The question was at which share of In replaced by Al the mean nearest-neighbour distance of In4AsP3 (I2_12_12_1) reaches 2.370 Å, within 0.005 Å. We answered it with PET-MAD-S 1.6+D3(BJ) calculations in UPET. Only the settings 0, 12.5, 62.5, 87.5 and 100 % were available for the runs.

A first run was made at 0 % and gave 2.555 Å. After the first run at the end of the range gave too high a value, the only settings left were on one side of it. We ran 12.5 % next. The result was 2.500 Å. From a linear estimate through the last two runs, the target lay at about 42 %. We ran the nearest available setting, 62.5 %, and got 2.413 Å. The last two runs, joined by a straight line, pointed to about 87 %. The next run was at 87.5 %, the nearest available setting, and gave 2.385 Å. The last step went the right way but not far enough, so the next run was at 100 %, further on. It gave 2.373 Å. This was within the tolerance, so the search ended after five runs.